**Finding the biaxial strain in the (0001) plane that gives ZrPCl (P3m1) a chosen strain normal to the plane**

For ZrPCl (P3m1), the question is at which biaxial strain in the (0001) plane the strain normal to the plane reaches -0.50 %, within 0.10 %. Calculations with LDA in the unnamed code answer it one run at a time. The calculations can only be carried out at a fixed set of settings, namely -2.4, -1.2, +1.2 and +2.4 %.

A first calculation at -2.4 % yields 0.96 %. It is known that a crystal that is stretched in a plane usually gets thinner across it. Because the result obtained so far is too high, the next run uses +1.2 %, and it yields -0.52 %. With this, the target of -0.50 % is met within the tolerance, and no further runs are needed. The runs also allow an interpolated estimate: exactly -0.50 % at about +1.15 %.